# Searching among crystals that contain oxygen for a target mean nearest-neighbour distance

The aim here is to identify, among 14 crystals that contain oxygen, a crystal whose mean nearest-neighbour distance equals 1.92 Å within 0.02 Å. Candidates are calculated one after another with PBE in SIESTA.

For each candidate, the mean atomic mass is already available and is listed below.

| candidate | structure | mean atomic mass (u) |
|---|---|---|
| CsNa2BO3 | Pmmn | 33.96 |
| Ca2TaSbO6 | P4/mmm | 47.89 |
| V2RuWO10 | Pmn2_1 | 39.06 |
| K6BiSbO8 | P2 | 43.33 |
| RbNbO3 | P4mm | 45.27 |
| Rb2TaNbO6 | Pmm2 | 54.08 |
| ZrO2 | P2_1/c | 41.07 |
| ScInSi2O7 | C2/m | 29.81 |
| SrTiO3 | Amm2 | 36.70 |
| Ba2NbSnO6 | Pmm2 | 58.23 |
| Sr2Ni2O5 | P4/mmm | 41.40 |
| Sr3MgO4 | Pm-3m | 43.90 |
| Ca2TiTaO6 | P4/mmm | 40.50 |
| CsK2ScV2O8 | P-3m1 | 34.71 |

The choice is guided by a trend in earlier results for crystals that contain oxygen: those with a higher mean atomic mass mostly show a larger mean nearest-neighbour distance.

The search begins with Ba2NbSnO6, whose mean nearest-neighbour distance is calculated to be 2.21 Å. Being too high, this value points to a crystal with a lower mean atomic mass. Ca2TaSbO6, with 47.89 u, is calculated next and gives 2.20 Å. The result lies above the target. A candidate with a lower mean atomic mass is therefore selected, namely SrTiO3, at 36.70 u, and its calculation yields 2.07 Å. Since the value exceeds the target, the next candidate should have a lower mean atomic mass. The choice falls on ScInSi2O7 (29.81 u), which gives 1.74 Å. A linear estimate from the last two results suggests a mean atomic mass of roughly 33.57 u. Among the candidates left, CsNa2BO3 (33.96 u) is nearest, and its calculation yields 1.91 Å. This crystal is therefore the one sought, and the search ends.